We look for the strain along [11-20] under uniaxial stress that brings the uniaxial stress of CoPd (WC type) to -5.17 GPa, with a tolerance of 0.50 GPa. The calculations use PET-OMat-S as implemented in UPET. We can run calculations at -2.4, -1.2, +1.2 and +2.4 %, and at no other settings.

The first run, at -1.2 %, gives -2.64 GPa.

So far the value is too high. Since more stretching needs more tensile stress, the next run moves to the side that this points to, with -2.4 %, and gives -5.46 GPa. Since this lies within the tolerance, no further runs are needed.